# Finding the biaxial strain in the (100) plane that gives HfSnO4 (Pmma) a specified volume per atom

The task is to find the biaxial strain in the (100) plane at which the volume per atom of HfSnO4 (Pmma) reaches 19.877 Å³, within 0.060 Å³. This is answered by calculations with r2SCAN in VASP. Only the settings -4.5, -3, -1.5 and 0 % are available for the runs.

The first run, at -3 %, gives 19.461 Å³. With the value too low, the choice of the next setting follows from physics: stretching a crystal usually gives it more volume. The run at 0 % gives 20.253 Å³. The straight line through the two most recent results meets the target at roughly -1.4 %. At -1.5 %, the nearest setting available, the result is 19.858 Å³. The target is thus met within the tolerance, and the search concludes after three runs.